For ZnSe (zinc blende), we look for the share of Se replaced by S that brings the transverse speed of sound to 2.68 km/s, to within 0.03 km/s, using PET-OMAD-S calculations in UPET 0.3.1. The available settings are limited to 0, 25, 50, 75 and 100 %.

Run one is at 25 % and comes out at 2.39 km/s.

The result falls short of the target. To see which way to go, a second run at 50 % follows, giving 2.52 km/s.

The last two runs, joined by a straight line, suggest about 81 %. At 75 %, the nearest setting on offer, the result is 2.66 km/s.

That is within tolerance of the target, so the search stops here after three runs.